We look for a crystal among 9 crystals of space group P6_3mc with an effective electron mass of 0.16 mₑ, to within 0.01 mₑ. Each candidate is calculated separately, using PBEsol in GPAW.

For each candidate, the band gap is already available from earlier calculations. The values are as follows.

```
candidate  band gap (eV)
MgHgS2             0.765
NaLi2Sb            0.797
CdSe               0.476
ZnS                2.122
Na6ZnS4            2.128
CaAlBiO            0.699
LiMgSb             0.968
Li6ZnS4            2.885
K6ZnS4             2.063
```

Among crystals of space group P6_3mc, a larger band gap has mostly gone with a larger effective electron mass in earlier results, and the search uses this to choose the next candidate. The search begins with K6ZnS4, whose effective electron mass is 0.35 mₑ. That is too high, so the next candidate has a smaller band gap: CaAlBiO, with 0.699 eV. It gives 0.16 mₑ. This is the crystal the search was looking for.